# Finding a set elastic constant C33 among crystals of space group P-4m2

Question: which of 11 crystals of space group P-4m2 has an elastic constant C33 of 106 GPa, within 8 GPa? The elastic constant C33 is calculated with PET-MAD-S 1.6 in UPET 0.3.1, one candidate at a time. The mean nearest-neighbour distance of each candidate is known from earlier calculations. The table lists them.

<table>
<tr><th>candidate</th><th>mean nearest-neighbour distance (Å)</th></tr>
<tr><td>Al2AsP</td><td>2.404</td></tr>
<tr><td>ZnCdSe2</td><td>2.515</td></tr>
<tr><td>Al3GaSb4</td><td>2.672</td></tr>
<tr><td>LuSbN2F2</td><td>2.096</td></tr>
<tr><td>Cd4TeSeS2</td><td>2.610</td></tr>
<tr><td>B2PN</td><td>1.745</td></tr>
<tr><td>AlGa3Sb4</td><td>2.662</td></tr>
<tr><td>GaAlP2</td><td>2.365</td></tr>
<tr><td>Hg6Te5S</td><td>2.787</td></tr>
<tr><td>Al3BSb4</td><td>2.556</td></tr>
<tr><td>Si3C</td><td>2.045</td></tr>
</table>

For crystals of space group P-4m2, earlier results indicate that the elastic constant C33 is mostly lower where the mean nearest-neighbour distance is larger. The search uses this to decide which candidate to try.

First candidate: LuSbN2F2, with 164 GPa. Too high, so the search moves to a larger mean nearest-neighbour distance. GaAlP2 has 2.365 Å and gives 123 GPa. By a straight line through the two latest results, the target lies near a mean nearest-neighbour distance of 2.477 Å. ZnCdSe2 is closest among the rest, at 2.515 Å, and gives 75 GPa. A linear estimate from the last two results gives a mean nearest-neighbour distance of about 2.418 Å. The nearest candidate left is Al2AsP (2.404 Å). Result: 112 GPa. With 112 GPa, Al2AsP is close enough to 106 GPa. The search ends after four runs.